## Matching a target electron affinity within films with (110) faces

This report follows a search among 8 films with (110) faces. The target is an electron affinity of 4.92 eV within 0.05 eV, and we calculate each candidate with PBE+D3 in SIESTA 5.4.2.

The candidates and their band gaps, known from earlier calculations, appear in the table.

```
candidate	crystal structure	film	band gap (eV)
CdS(110)	zinc blende	10.3 Å	1.7
H4BrN(110)	P-43m	8.4 Å	4.0
InSb(110)	zinc blende	4.7 Å	1.1
Zn5Se3S2(110)	–	10 Å, S at the surface	1.9
ZnSe(110)	zinc blende	4.0 Å	2.7
Zn5Se3O2(110)	–	10 Å, O at the surface	0.6
AlN(110)	zinc blende	4.6 Å	1.6
CdO(110)	zinc blende	7.2 Å	0.8
```

For films with (110) faces, earlier results show that the electron affinity mostly falls as the band gap rises, with a larger band gap giving a smaller electron affinity. This steers the search.

The search begins with CdS(110). Its electron affinity is 4.09 eV. We are below the target and move to a smaller band gap: CdO(110), at 0.8 eV, yields 4.93 eV. After two runs, CdO(110) gives 4.93 eV and meets the target.